This section looks for a shear modulus of 89 GPa among 11 crystals that contain boron, with a tolerance of 7 GPa. Calculations use PBEsol in CP2K and are done one by one.

Earlier calculations give the formation energy for each candidate. These values are listed below.

```
candidate,structure,formation energy (eV/atom)
TaAlB4,Pmmm,-0.365
TaSi2B,P3m1,0.064
B2PN,R3m,-0.387
VB2,P6/mmm,-0.806
InB3N4,P-43m,-0.347
CaPbB4C4,I422,0.046
W2SiB,P-6m2,-0.077
YB2,P6/mmm,-0.635
B4PN3,P-43m,-0.687
LaB6,Pm-3m,-0.539
HfB2,P6/mmm,-1.181
```

Among crystals that contain boron, earlier results link a higher formation energy to a lower shear modulus in most cases. We use this to choose. InB3N4 is calculated first. The shear modulus is 147 GPa. The result exceeds the target. We move to W2SiB, with a higher formation energy of -0.077 eV/atom, and get 88 GPa. This is the crystal sought. The search ends after two runs.